Screening of crystals that contain bismuth for mean nearest-neighbour distance

This memo describes a search among 8 crystals that contain bismuth for one with a mean nearest-neighbour distance of 2.19 Å, within 0.03 Å. Candidates are calculated one by one with PET-OMAD-S in UPET.

The mean atomic mass of each candidate is already known and is listed below.

```
candidate            mean atomic mass (u)
NaHf2BiO6 (P4/mmm)                     68
Bi2TeO2 (I4/mmm)                      116
La2GaBiBr3 (P4/mmm)                   114
Ca2Mg4Bi3Sb (P3m1)                     93
Ga3Ge2BiSe8 (C222)                     85
InBi2 (P6/mmm)                        178
VBi2AsO8 (I-4)                         56
Ba6AgBiN2 (P-6m2)                     117
```

For crystals that contain bismuth, earlier results indicate that the mean nearest-neighbour distance is mostly larger where the mean atomic mass is higher. This trend is used to select the next candidate. For Ga3Ge2BiSe8, the first candidate, the calculated mean nearest-neighbour distance is 2.54 Å. To lower the result, the next crystal has a lower mean atomic mass: VBi2AsO8, at 56 u. Its calculation gives 1.85 Å. The linear estimate based on the last two results corresponds to a mean atomic mass of approximately 70 u. The next candidate is therefore NaHf2BiO6, with 68 u, which gives 2.19 Å. This is the crystal that was sought, and the search ends.